## A target estimated Vickers hardness among crystals that contain aluminium

This part records a search among 12 crystals that contain aluminium for an estimated Vickers hardness of 3.85 GPa, within 0.10 GPa. Each candidate was calculated on its own with PET-OMAD-S in UPET 0.3.1.

From earlier calculations I already have the mean nearest-neighbour distance of every candidate. They are listed here:

| candidate | structure | mean nearest-neighbour distance (Å) |
|---|---|---|
| Al2GaAs2P | Cm | 2.3952 |
| Al3GaAs2P2 | Pm | 2.3852 |
| AlGaIn8As4P6 | P1 | 2.4994 |
| Al4Sb3P | Amm2 | 2.5247 |
| AlGaAsN | P222_1 | 2.0962 |
| AlIn6N7 | I-4m2 | 2.1087 |
| AlIn4As5 | I-4m2 | 2.5875 |
| Al3GaSb3P | Amm2 | 2.5245 |
| Al4SbAsP2 | Cm | 2.4167 |
| Al2Ga5Sb3As4 | R3m | 2.5043 |
| AlGa2As3 | I-4m2 | 2.4549 |
| Al3Sb2As | P3m1 | 2.5618 |

The choice of candidates follows earlier results for crystals that contain aluminium: there, those whose mean nearest-neighbour distance is larger mostly have an estimated Vickers hardness that is lower.

The search began with Al3GaSb3P, which gave an estimated Vickers hardness of 4.27 GPa. The value lies above the target, so I went on to Al3Sb2As, whose mean nearest-neighbour distance is larger (2.5618 Å). It gave 4.44 GPa. The result for Al3Sb2As moved away from the target, against the rule of thumb, so the mean nearest-neighbour distance is not all that counts here. I carried on with the search regardless. To bring the value down, I turned to a crystal with a larger mean nearest-neighbour distance. That was AlIn4As5, at 2.5875 Å, which gave 3.92 GPa. That matches the target of 3.85 GPa within the tolerance, which makes this crystal the one sought. The search took three runs.